At which biaxial strain in the (001) plane does the mean nearest-neighbour distance of NiSi (P2_13) reach 2.3653 Å? A deviation of 0.0005 Å is allowed. The runs use PET-OMat-S in UPET. The settings at which a calculation may be performed are restricted to -1, 0, +1 and +2 %.

The first result is 2.3605 Å. It comes from the run at 0 %.

So far the result was too low. It is known that stretching a crystal usually moves its atoms apart. That pointed to +1 % as the next setting. The run gave 2.3653 Å. The value is close enough to the target. No further runs are needed.